Search over biaxial strain in the (0001) plane for WMoTe3Se (P3m1): the band gap should come to 0.593 eV within 0.006 eV. Calculations: LDA, Quantum ESPRESSO. The calculations used structures previously relaxed with rev-vdW-DF2. The available settings are -1, -0.5, 0, +0.5 and +1 %, and no runs can be made at other values.

Initial setting −1 % gives 0.608 eV.

The first run used a setting at one end of the available range, and its value came out too high. Only settings on one side remain, so the next run uses −0.5 %. It gives 0.592 eV. This meets the target within the tolerance, and no further runs are needed.